Searching crystals that contain nickel for one with a wanted formation energy

Here is how I searched the 11 crystals that contain nickel for one with a formation energy of −0.283 eV/atom, to within 0.010 eV/atom. Each formation energy was calculated separately with PBEsol in VASP 6.6.1.

Earlier calculations give the mean nearest-neighbour distance for every candidate, and I have collected these in the following table.

```
candidate    structure  mean nearest-neighbour distance (Å)
Ni3Sn2O2          R-3m                                2.097
Al3Ni2Cu3         C2/m                                2.401
FeNiP            P-62m                                2.208
Fe2Ni2AsP         R-3m                                2.247
ScNi5           P6/mmm                                2.410
FeCo2Ni          P-6m2                                2.450
AlCoNi6         P4/mmm                                2.446
HfCo5NiGe6        Cmm2                                2.425
TiNi6Si3Ge3      P-6m2                                2.393
Ni8Si7Ge            Pm                                2.273
AlNiCu2          F-43m                                2.470
```

For crystals that contain nickel, earlier results show the mean nearest-neighbour distance and formation energy mostly rise together: where the mean nearest-neighbour distance is larger, the formation energy is mostly higher as well. That guided the choice.

The search began with Ni8Si7Ge, at −0.559 eV/atom. This was too low, which called for a larger mean nearest-neighbour distance. I chose FeCo2Ni at 2.450 Å, and the result was 0.044 eV/atom. A straight line through the last two results puts the target at a mean nearest-neighbour distance of about 2.354 Å. Of the crystals left, TiNi6Si3Ge3 comes nearest, at 2.393 Å, and it gave −0.492 eV/atom. On a straight line through the previous two points the target falls at a mean nearest-neighbour distance of about 2.415 Å. Taking the nearest candidate left, ScNi5 (2.410 Å), gave −0.286 eV/atom. That matches −0.283 eV/atom, so this crystal is the one the search was after.